The aim is to find the biaxial strain in its plane that brings the band gap of Sb6Te8S (single layer) to 0.412 eV, within 0.008 eV. We answer this with PBEsol in VASP. The available settings are limited to 0, +0.8, +1.6 and +2.4 %.

The first run, at 0 %, gives 0.523 eV. The result at the extreme setting exceeds the target, which leaves settings on a single side. Of these, +1.6 % is the next to run, and it returns 0.411 eV. The result meets the target of 0.412 eV within the tolerance, so the search stops after two runs. An interpolation between the runs places exactly 0.412 eV at about +1.586 %.